Sought here is the pressure at which ZnCdTe2 (P-4m2) attains a lattice parameter c of 6.392 Å, within 0.009 Å, as calculated with MACE-MPA-0+D3(BJ) in MACE 0.3.16. At present, runs can be set up at 0, 1.5, 3 and 4.5 GPa only.

The search begins at 0 GPa, which gives 6.410 Å. Because pressure usually shortens the lattice parameters, a value that is too high calls for a move toward 1.5 GPa. The run there gives 6.365 Å. The search ends without a match. Between 0 GPa and 1.5 GPa, which are neighbours among the available settings, the target of 6.392 Å is bracketed, yet both results miss the tolerance. The nearer one belongs to 0 GPa (6.410 Å), and linear interpolation puts the target at about 0.6 GPa.